Searching crystals of space group P3m1 for a given mean nearest-neighbour distance

Which of 10 crystals of space group P3m1 has a mean nearest-neighbour distance of 2.670 Å, within 0.030 Å? The mean nearest-neighbour distance is calculated with WC in SIESTA, one candidate at a time.

For all candidates, the mean atomic mass is known in advance:

| candidate | mean atomic mass (u) |
|---|---|
| VMoSi2C4 | 31 |
| Cd2SeS | 84 |
| Al2Ga3InSb6 | 92 |
| MgCdTe2 | 98 |
| Sc2AlInN4 | 36 |
| CdHg2Se3 | 125 |
| Be3Cd3Se5S | 66 |
| LiAlTe2 | 72 |
| AlCuNF | 31 |
| MgZnS2 | 38 |

Earlier results for crystals of space group P3m1 show that those with a higher mean atomic mass mostly have a larger mean nearest-neighbour distance. This guides the choice.

The first candidate is MgCdTe2, with a mean nearest-neighbour distance of 2.809 Å. This is too high, so the next candidate should have a lower mean atomic mass: Al2Ga3InSb6, with 92 u. It gives 2.688 Å. The search is therefore complete after two runs, and this crystal is the answer.